## Looking through cadmium-doped crystals for a suitable change in volume per atom

There are 12 cadmium-doped crystals to choose from, and the one wanted has a change in volume per atom of 1.46 %, to within 0.10 %. Its change in volume per atom is found by calculations with r2SCAN in the unnamed code, done for one candidate after another. The distance to the site's neighbours of each candidate is already known from earlier calculations and is listed in the table below.

| candidate | crystal structure | defect | mean distance to neighbours (Å) |
|---|---|---|---|
| V2O3 | R-3c | Cd-doped, cell of 40 atoms | 2.261 |
| Si3N4 | P6_3/m | Cd-doped, cell of 42 atoms | 2.076 |
| SrCu2Sb2 | Cmme | Cd-doped, cell of 30 atoms | 2.730 |
| BP | zinc blende | Cd-doped, cell of 54 atoms | 2.302 |
| CaF2 | fluorite | Cd-doped, cell of 48 atoms | 2.346 |
| In3Au2Sn | R3m | Cd-doped, cell of 24 atoms | 2.868 |
| GaIn3SbP3 | R3m | Cd-doped, cell of 32 atoms | 2.626 |
| Ag3SO4F | P-43m | Cd-doped, cell of 36 atoms | 2.324 |
| AlGa2SbAs2 | P3m1 | Cd-doped, cell of 24 atoms | 2.640 |
| Ni4CuAuSn2 | R-3m | Cd-doped, cell of 32 atoms | 2.794 |
| Nb2AlC | P6_3/mmc | Cd-doped, cell of 32 atoms | 3.020 |
| Co | fcc | Cd-doped, cell of 27 atoms | 2.582 |

Among cadmium-doped crystals, the change in volume per atom has mostly been found to decrease as the distance to the site's neighbours becomes larger in earlier results, so this helped decide which candidate to try next.

1. For the first candidate, Cd-doped Ag3SO4F, the calculated change in volume per atom is 0.79 %.
2. The result lies below the target, so Cd-doped V2O3 is tried next, as its distance to the site's neighbours is smaller (2.261 Å). It gives 1.43 %.

With this value inside the tolerance, this crystal is the one that was looked for.